The question considered here is which biaxial strain in the (110) plane gives ScAlN2 (P4/mmm) a volume per atom of 9.84 Å³, to within 0.02 Å³. It is answered with r2SCAN calculations carried out in VASP. The set of settings at which calculations were possible is limited to -1.6, -0.8, 0, +0.8 and +1.6 %.

At 0 %, the initial run yields 10.05 Å³. At this stage the result is too high. It is known that stretching a crystal usually gives it more volume, and the search therefore moves to -0.8 %. This setting gives 9.94 Å³. Drawing a straight line through the two most recent results suggests about -1.53 %. The run is therefore made at -1.6 %, the nearest available setting, and yields 9.84 Å³. The calculation at -1.6 %, giving 9.84 Å³, meets the target, and no further runs are required.